To find the biaxial strain in the (001) plane at which the volume per atom of ZrHfO4 (I-4m2) comes to 14.07 Å³, give or take 0.02 Å³, I did a series of PET-MAD-S 1.6 runs in UPET 0.3.1. I have -1.5, 0, +1.5 and +3 % to choose from when setting up runs, and nothing in between.

At 0 % the result is 14.21 Å³.

The result so far is too high. Since stretching a crystal usually gives it more volume, I moved to -1.5 %, which gives 14.07 Å³.

Done: -1.5 % gives 14.07 Å³, which is within tolerance, after two runs in total.